We looked for the share of P replaced by As at which the Young's modulus of AlGa2P3 (Cc) comes to 91 GPa, give or take 1 GPa. All runs were done with MACE-MPA-0 in MACE. Runs exist for 16.7, 50, 83.3 and 100 % and for no other settings.

Starting at 16.7 %, we get 108 GPa. An extreme setting was tried first. The value there is too high. Only one direction is left open. Setting 83.3 % is run next. It yields 91 GPa. This lands within the tolerance around the target of 91 GPa, so no further runs are needed.